**Adjusting the biaxial strain in the (001) plane to obtain a chosen Young's modulus for SiC (zinc blende)**

The question addressed by these PBEsol calculations in Quantum ESPRESSO 7.5 is at which biaxial strain in the (001) plane the Young's modulus of SiC (zinc blende) equals 443.1 GPa, within a tolerance of 2.0 GPa. Runs can be performed at -3.6, -2.4, -1.2 and 0 %, and at no settings in between.

The search begins at 0 %, with a result of 438.4 GPa. The opening run sat at one end of the available settings, and the value it produced was too low. The remaining candidates all lie on one side, so -2.4 % comes next. Its result is 457.4 GPa. The runs at -2.4 % and 0 % lie on either side of the target, so -1.2 % is calculated next. This gives 448.9 GPa. Both neighbouring settings, -1.2 % and 0 %, miss the tolerance, although the target of 443.1 GPa lies between their results. The search therefore reports 0 % as the closest, with 438.4 GPa. Interpolating linearly between the two results gives an estimate of about -0.5 %.